Finding a chosen density of states near the Fermi level among films that contain tantalum

Here we look for a crystal among 13 films that contain tantalum with a density of states near the Fermi level of 0.677 states/eV per atom, within 0.030 states/eV per atom, calculating the density of states near the Fermi level with PBEsol in GPAW 26.7.0 candidate by candidate.

The table below lists the mean nearest-neighbour distance of each candidate, taken from earlier calculations.

```
candidate       crystal structure                    film  mean nearest-neighbour distance (Å)
TaNb2Al9(001)                Immm                   5.7 Å                               2.6976
Zr2TaGe2(100)              P4/mbm                   3.5 Å                               2.7434
TaWSi4(010)                  Cmmm                   4.0 Å                               2.5185
TaCu2Sn(10-10)                  –  7 Å, Ta at the surface                               2.4885
TaNb2B6(11-20)                  –  9 Å, Ta at the surface                               1.9804
Ta3Si2Ge4(001)               C222                   6.7 Å                               2.6296
TaP(11-20)                WC type                   6.6 Å                               2.4627
TaNb2CN2(110)                I4mm                   6.6 Å                               2.1178
Ta3W2B5(001)                    –   8 Å, W at the surface                               2.0539
TaNb(100)                    Cmmm                   4.9 Å                               2.7232
Ta3Si5Ge(001)                  C2                  19.8 Å                               2.5733
TaNbAsP(010)                 Imm2                  10.2 Å                               2.5122
Ta2NbB6(11-20)                  –  9 Å, Nb at the surface                               1.9718
```

The choice here is guided by earlier results for films that contain tantalum, where a larger mean nearest-neighbour distance has mostly come with a higher density of states near the Fermi level.

The search starts with Ta2NbB6(11-20), which gives 0.303 states/eV per atom.

That is below the target. Next comes TaNb2CN2(110), with a larger mean nearest-neighbour distance of 2.1178 Å, and it gives 0.584 states/eV per atom.

The value falls short, so the search turns to TaP(11-20), whose mean nearest-neighbour distance is larger at 2.4627 Å. Its result is 0.547 states/eV per atom.

TaP(11-20) breaks the rule of thumb, moving away from the target. So the mean nearest-neighbour distance is only a rough guide, and the search goes on from here. To bring the value up, a crystal with a larger mean nearest-neighbour distance is needed. Ta3Si5Ge(001), with a mean nearest-neighbour distance of 2.5733 Å, gives 0.550 states/eV per atom.

That is too low, so the next candidate has a larger mean nearest-neighbour distance: TaNb2Al9(001), with 2.6976 Å. It gives 0.692 states/eV per atom.

This crystal is within the tolerance, and the search is complete.